Among 14 crystals of space group Ima2, one with a band gap of 2.38 eV within 0.20 eV is sought. Candidates are calculated one after another using PBEsol in GPAW. The formation energy of every candidate is known from earlier calculations and is given in the following table.

| candidate | formation energy (eV/atom) |
|---|---|
| TaGeP2Cl | -0.2086 |
| TlHClF | -1.2778 |
| MgZrN2 | -0.9489 |
| LuZnSn | -0.4145 |
| GaInSb2 | -0.0925 |
| PtSnSeS3 | -0.4288 |
| Na3AlGeSe | -0.4513 |
| AlInP2 | -0.3841 |
| KHClF | -1.8283 |
| In2TeS | -0.3217 |
| ZrSiO4 | -2.9430 |
| RbHClF | -1.8359 |
| FeSnPb | 0.1283 |
| CsHClF | -1.8626 |

For crystals of space group Ima2, previous results show a smaller band gap in most cases where the formation energy is higher. This relation directs the search. The first candidate is LuZnSn, with a band gap of 0.00 eV. As the result falls short of the target, the next candidate has a lower formation energy. This is TlHClF, at -1.2778 eV/atom, which gives 2.64 eV. Joining the two latest results by a straight line gives a formation energy of roughly -1.1928 eV/atom for the target. Among those left, MgZrN2 (-0.9489 eV/atom) is nearest, and its result is 0.35 eV. The search ended without a match. The results so far and the rule that guided the search place the wanted crystal at a formation energy between -1.2778 eV/atom and -0.9489 eV/atom, but none of the untried candidates lies in that range. The closest result was that of TlHClF, at 2.64 eV.